**Finding the share of S replaced by Se that gives Sb2S3 (single layer) a chosen effective hole mass**

Our goal: tune the share of S replaced by Se until the effective hole mass of Sb2S3 (single layer) comes to 0.551 mₑ, to within 0.004 mₑ. Each run is a PBEsol calculation done in VASP. The list of possible settings is short: 0, 33.3, 83.3 and 100 %. Nothing outside that list can be run.

We begin at 33.3 %, which gives 0.626 mₑ.

That is too high, and from one run we can't tell which way to go. So we try 100 % as well, which gives 0.553 mₑ.

We can stop here. The run at 100 % gives 0.553 mₑ, close enough to 0.551 mₑ, and the search took two runs.